Candidates are taken from 12 crystals that contain sodium and calculated one by one with the unnamed code at the r2SCAN level, until one has a maximum atomic spin moment within 0.100 μB of 0.436 μB.

The mean nearest-neighbour distance of each candidate is known from earlier calculations:

| candidate | structure | mean nearest-neighbour distance (Å) |
|---|---|---|
| Na4CuPdF8 | P-1 | 2.03 |
| Na3CeF6 | Fm-3m | 2.38 |
| Na3CrI6 | P-31c | 2.90 |
| Na2CuF4 | P2_1/c | 2.01 |
| NaGdInHg | P4/nmm | 3.18 |
| NaHf2FeO6 | Amm2 | 2.01 |
| NaFeBr4 | P4/mmm | 2.74 |
| NaNiO2 | C2/m | 2.00 |
| NaV2O5 | Pmmn | 1.81 |
| NaCa2OsO6 | Fm-3m | 2.07 |
| NaCr2S4 | P2/m | 2.45 |
| KNaFeF4 | I4mm | 2.12 |

Trend used for selection, valid for crystals that contain sodium: a larger mean nearest-neighbour distance usually goes with a larger maximum atomic spin moment, according to earlier results.

NaCr2S4 is calculated first. Result: 2.645 μB. The value is too high. NaNiO2, whose mean nearest-neighbour distance is smaller at 2.00 Å, is calculated next and gives 0.844 μB. A straight line through the last two results puts the target at a mean nearest-neighbour distance of about 1.90 Å. Of the candidates left, NaV2O5 comes nearest, at 1.81 Å, and it gives 0.391 μB. The result matches 0.436 μB, so this crystal is the one sought. The search ends after three runs.